The question is at which strain along [100] under uniaxial stress the uniaxial stress of WMo3S8 (Imm2) reaches -2.862 GPa, within 0.400 GPa. Calculations with PBE+D3(BJ) in VASP answer it. Each run must use one of the settings -1.5, -0.75, +0.75 and +1.5 %.

Starting at -1.5 % gives a value of -3.572 GPa.

It is known that more stretching needs more tensile stress. The value reached so far is too low. The next run therefore uses +0.75 %. Its result is 1.626 GPa.

The target falls between the runs at -1.5 % and +0.75 %. The next run is placed at -0.75 %. The result is -1.732 GPa.

The settings -1.5 % and -0.75 % are neighbours among those available. The target of -2.862 GPa lies between their results. Neither result is within the tolerance. The closer of the two is -1.5 %, with -3.572 GPa. A straight line between the two results reaches the target at about -1.21 %.